We calculate the volume per atom of 14 crystals that contain selenium one after the other with PBE in VASP, until a value lies within 0.700 Å³ of 21.194 Å³.

The mean atomic mass of each candidate is already known and listed below.

```
candidate,structure,mean atomic mass (u)
Sn2Se,P4/nmm,105
PrYSe3,C2/m,93
Sb3Se2,R-3m,105
Si3Se2,R-3m,48
Si2Se,cubic Laves,45
Zn2CdSe3,P3m1,80
Sc2GeSe,P4/mmm,60
Sn4Se,Fd-3m,111
Be4Se3,P-62m,39
Zn2CdSe3,P4/mmm,80
Y3Se2,R-3m,85
ZnSe4,C2,76
Cd4Se,P-3m1,106
InWSe3,cubic perovskite,107
```

Earlier results show a trend for crystals that contain selenium. Those whose mean atomic mass is higher mostly have a larger volume per atom, and this guides the selection.

1. First, ZnSe4 is calculated. Its volume per atom is 26.018 Å³.
2. The result exceeds the target. Moving to a lower mean atomic mass, we take Sc2GeSe (60 u), which gives 20.756 Å³.

The search therefore ends: this is the crystal sought.